Setting the density of SrGaCu2 (R-3m) by variation of strain along [0001] under uniaxial stress

For SrGaCu2 (R-3m), the strain along [0001] under uniaxial stress is sought at which the density equals 5.714 g/cm³ to within 0.005 g/cm³. The density is calculated with r2SCAN using VASP 6.6.1. The accessible settings are limited to -1, -0.5, 0, +0.5 and +1 %, and the answer is therefore confined to these values.

At 0 %, the result was 5.687 g/cm³.

The present result is too low, and because stretching a crystal usually lowers its density, the appropriate side of the range is clear. The next run, at -1 %, returned 5.737 g/cm³.

A linear estimate from the last two results places the target near -0.54 %. The run at -0.5 %, the closest setting available, gave 5.712 g/cm³.

The result agrees with the target of 5.714 g/cm³ within the tolerance, so no further runs are needed. The search took three runs.